For Cs2SnCl6 (Fm-3m), the aim is to locate the biaxial strain in the (001) plane at which the volume per atom equals 31.669 Å³ within 0.060 Å³. The runs below were done with PBEsol in the unnamed code. Calculations for this entry are available only at -1.2, 0, +1.2 and +2.4 %.

The search begins at 0 %, where the result is 30.883 Å³.
So far the result is too low. It is known that stretching a crystal usually gives it more volume, so +1.2 % is the natural next step, and it gives 31.298 Å³.
Taking a straight line through the previous two runs, the target falls at about +2.3 %, and the closest setting that can be used, +2.4 %, produces 31.673 Å³.
This meets the target of 31.669 Å³ within the tolerance, and the search is complete.